The question is which biaxial strain in the (110) plane brings the in-plane stress of Sr3Fe2O6 (I4/mmm) to 5.1 GPa, within 0.6 GPa. Calculations with PBE in VASP answer it. The available settings are -2.4, -1.2, +1.2 and +2.4 %. No others can be run.

At +1.2 %, the first result is 2.6 GPa.
The value so far is too low. It is known that more stretching needs more tensile stress. This points to +2.4 %. The run there gave 5.0 GPa.
This matches the target within the tolerance. The search ends here.